### Finding the biaxial strain in the (001) plane that gives MgZrO3 (Cm) the wanted minimum direct gap

This part looks for the biaxial strain in the (001) plane that gives MgZrO3 (Cm) a minimum direct gap of 2.845 eV, within 0.010 eV. All runs use PBE in VASP 6.6.1. The workflow supports runs at -3.6, -2.4, -1.2 and 0 % and at no other settings.

Our first run is at 0 % and gives 3.067 eV. A first run at the outermost setting gave a value that was too high. The only way to go from there is toward the other end, so we tried −1.2 % next and got 3.021 eV. The direction was right, the distance too short. A run further along at −2.4 % gives 2.957 eV. A straight line through the last two runs reaches the target at about −4.5 %. The nearest available setting is −3.6 %, which gives 2.849 eV. With that, the result is within the tolerance and the search is done.